# Finding the biaxial strain in the (001) plane at which Si4SnC5 (I-4m2) reaches a chosen band gap

For Si4SnC5 (I-4m2), the question is what biaxial strain in the (001) plane gives a band gap of 2.720 eV, within 0.010 eV. Runs at different settings were calculated in VASP 6.6.1 with PBE0. A separate method, PBE, was used to relax the crystal structures before these calculations were made. It should be kept in mind that runs are possible only at -1.5, -0.75, 0, +0.75 and +1.5 %.

The value at 0 %, the first setting tried, is 2.644 eV. The result lies below the target, but with only one run it is not clear which way to move. A second run at −1.5 % gives 2.498 eV. The last two results suggest, using a straight line, that the target lies at about +0.78 %. The run at +0.75 %, the nearest available setting, gives 2.715 eV. This result is close enough to the target of 2.720 eV, and the search stops after three runs.

The following table gathers every run from this section, listed in the order they were made.

| strain (%) | band gap (eV) |
|---|---|
| 0 | 2.644 |
| −1.5 | 2.498 |
| 0.75 | 2.715 |